## Adjusting the strain along [010] under uniaxial stress to bring Sr2CuO3 (Immm) to a target transverse strain

Search for the strain along [010] under uniaxial stress that brings the transverse strain of Sr2CuO3 (Immm) to 0.22 %, within 0.04 %, using PBEsol calculations in SIESTA. Calculations are limited to the settings -1.5, -0.75, +0.75 and +1.5 %.

Run 1, at +0.75 %, gives -0.19 %.

The result is too low, and a crystal that is stretched in one direction usually shrinks across it. Moved to -0.75 % accordingly, which gives 0.20 %. Inside the tolerance, so search finished. Total: two runs.